We sought the biaxial strain in the (0001) plane at which the band gap of MgCdSeS (P3m1) reaches 2.532 eV, within 0.006 eV, using HSE06@PBE calculations in GPAW. Prior to these calculations, all structures were relaxed with PBE. Only the settings -0.75, 0, +0.75 and +1.5 % are accessible in the present set of runs.

Starting from 0 %, we obtain 2.515 eV.

The value falls short of the target, and with a single run the direction is unknown. At +0.75 %, a second calculation gives 2.486 eV.

At -0.75 %, the setting closest to the linear estimate of -0.44 %, the result is 2.531 eV.

This lies within the tolerance, and the search for 2.532 eV ended after three runs.